The aim is to find the share of Se replaced by Te that brings the maximum zone-centre vibration frequency of Ga2SeS (single layer) to 308.34 cm⁻¹, within 2.00 cm⁻¹. Each run is a PBE calculation in GPAW. For reference, the available settings are 0, 33.3, 66.7 and 100 %, and no others.

A first run is made at 66.7 %. The result is 312.83 cm⁻¹. The value is above the target, and a single run cannot tell the direction, so we try 33.3 % next. The result is 323.34 cm⁻¹. Since the change went away from the target, the next setting is 100 %, in the other direction. It yields 301.49 cm⁻¹. The search stops here with no setting found. The target of 308.34 cm⁻¹ falls between the results for the neighbouring settings 66.7 % and 100 %, but both miss the tolerance. The closest result is 312.83 cm⁻¹, for 66.7 %. Between them, a straight line reaches the target at about 80 %.